Which of 12 point defects in crystals that contain rubidium has a change in volume per atom of 2.6 %, within 0.2 %? To answer this, I calculated the change in volume per atom of one candidate after another with PET-MAD-S 1.6 in UPET 0.3.1.

Earlier calculations provide the distance to the site's neighbours for each candidate, as listed in the following table.

```json
[
  {"candidate": "Rb4Au7Sn2", "crystal structure": "R-3m", "defect": "Ba-doped, cell of 26 atoms", "mean distance to neighbours (Å)": 3.854},
  {"candidate": "Rb2SnBr6", "crystal structure": "Fm-3m", "defect": "K-doped, cell of 36 atoms", "mean distance to neighbours (Å)": 3.768},
  {"candidate": "Rb2TeBr6", "crystal structure": "Fm-3m", "defect": "Cs-doped, cell of 36 atoms", "mean distance to neighbours (Å)": 3.883},
  {"candidate": "RbGaSbH", "crystal structure": "P3m1", "defect": "Te-doped, cell of 36 atoms", "mean distance to neighbours (Å)": 2.800},
  {"candidate": "RbCaF3", "crystal structure": "cubic perovskite", "defect": "K-doped, cell of 35 atoms", "mean distance to neighbours (Å)": 3.117},
  {"candidate": "RbCu4S3", "crystal structure": "P4/mmm", "defect": "K-doped, cell of 32 atoms", "mean distance to neighbours (Å)": 3.661},
  {"candidate": "Rb2Pt3S4", "crystal structure": "Fmmm", "defect": "Ba-doped, cell of 36 atoms", "mean distance to neighbours (Å)": 3.800},
  {"candidate": "RbK2Cl3", "crystal structure": "Immm", "defect": "25% Ba", "mean distance to neighbours (Å)": 3.123},
  {"candidate": "RbWN2F", "crystal structure": "P4/mmm", "defect": "25% C", "mean distance to neighbours (Å)": 2.098},
  {"candidate": "Rb2KAu3Sb2", "crystal structure": "R-3m", "defect": "Sr-doped, cell of 32 atoms", "mean distance to neighbours (Å)": 4.038},
  {"candidate": "Rb2SbCl6", "crystal structure": "Fm-3m", "defect": "Br-doped, cell of 36 atoms", "mean distance to neighbours (Å)": 2.823},
  {"candidate": "CsRbPtI6", "crystal structure": "F-43m", "defect": "Ba-doped, cell of 36 atoms", "mean distance to neighbours (Å)": 3.895}
]
```

Earlier results for point defects in crystals that contain rubidium show that those with a larger distance to the site's neighbours mostly have a smaller change in volume per atom. I used this to guide the choice of the next candidate. Starting with RbWN2F with 25% C, I obtain 3.1 %. The value is above the target. Moving to a larger distance to the site's neighbours, I calculated Br-doped Rb2SbCl6, whose distance to the site's neighbours is 2.823 Å, and found 2.7 %. With this result, the crystal meets the target value 2.6 %, and no further candidates were needed.